### Tuning the formation energy of GaInP2 (Cm) by share of In replaced by Al

At what share of In replaced by Al does GaInP2 (Cm) attain a formation energy of -0.49 eV/atom, to within 0.01 eV/atom? Calculations with PBEsol in Quantum ESPRESSO are used to answer this. Within this study, a crystal can be evaluated at 0, 33.3, 66.7 and 100 % only.

The first run, at 66.7 %, gives -0.42 eV/atom.

The result lies above the target. To establish which way to proceed, the calculation is repeated at 33.3 %, with the result -0.35 eV/atom.

As the value moved away from the target, the setting is changed in the opposite direction, to 100 %. This yields -0.49 eV/atom.

This value satisfies the tolerance, and the search therefore ends.